The question is which of 12 crystals of space group P4/mmm has a mean nearest-neighbour distance of 1.88 Å, to within 0.03 Å. The mean nearest-neighbour distance is calculated for one candidate at a time with GPAW at the PBEsol level. The mean atomic mass is already known for every candidate and is listed in the following table.

| candidate | mean atomic mass (u) |
|---|---|
| CuPbSe2 | 107 |
| AlCo2Cu | 52 |
| V13Co3 | 52 |
| Cs2TaNbO6 | 64 |
| Ba2TaBiO6 | 76 |
| Cu4BN2Cl | 41 |
| HfTaNi2 | 119 |
| ZnSiSb2 | 84 |
| MgCdTeSe | 86 |
| SrTi2PbO6 | 49 |
| Lu2YAlN | 96 |
| Sr2HfMnO6 | 50 |

In earlier results for crystals of space group P4/mmm, the mean atomic masses and mean nearest-neighbour distances have mostly risen together, a higher mean atomic mass usually meaning a larger mean nearest-neighbour distance. The selection follows this pattern.

1. We begin with CuPbSe2, which gives 2.76 Å.
2. As the result exceeds the target, the next candidate should have a lower mean atomic mass. Cu4BN2Cl, with 41 u, yields 1.87 Å.

This is the crystal that was sought, and the search ends after two runs.